**Selecting from crystals that contain zirconium by bulk modulus**

Using PET-OMat-S in UPET 0.3.1, candidates from 12 crystals that contain zirconium are calculated one after another until one has a bulk modulus of 248.9 GPa, within 6.0 GPa. Known volume per atom of the candidates, from earlier calculations, is listed below.

| candidate | structure | volume per atom (Å³) |
|---|---|---|
| Zr6TiN7 | R-3m | 11.8 |
| ZrTiRe4 | P6_3mc | 17.0 |
| Zr5SiN8 | I-4 | 13.7 |
| ZrSiGe2 | Amm2 | 21.0 |
| Zr2TaSi2 | P4/mbm | 17.7 |
| Zr10CuAuSn6 | P-31m | 21.6 |
| ZrVN2 | P-6m2 | 10.3 |
| Zr2HfAl3Ni3 | Amm2 | 15.9 |
| ZrV3Si4 | Pm | 14.4 |
| YZr2Al3Ni3 | Cm | 16.7 |
| ZrHf3Al4N8 | P-3m1 | 10.5 |
| Zr2Nb4C3 | P-3m1 | 15.2 |

The choice is guided by earlier results for crystals that contain zirconium: where the volume per atom is larger, the bulk modulus is mostly lower.

Calculated first, ZrV3Si4 has a bulk modulus of 158.6 GPa.

The result falls short, so the search moves to a smaller volume per atom: ZrVN2 (10.3 Å³) yields 251.9 GPa.

This crystal is the one looked for, found after two runs.